Sought is the strain along [001] under uniaxial stress at which Al2InSbAs2 (Imm2) has a volume per atom of 27.092 Å³ (within 0.008 Å³). Calculations with MACE-MPA-0 in MACE 0.3.16 are used for this. Runs can be performed at the following settings only: -3, -2, -1 and 0 %.

The search is started at 0 %, where 27.200 Å³ results.

Because stretching a crystal usually gives it more volume, a value that is too high indicates on which side the next setting should lie. The setting -1 % was taken and yielded 27.146 Å³.

The linear estimate from the last two runs is about -2.0 %. At -2 %, the closest setting available, 27.091 Å³ is obtained.

The result lies close enough to the target, and no further runs are needed. In total, three runs were made.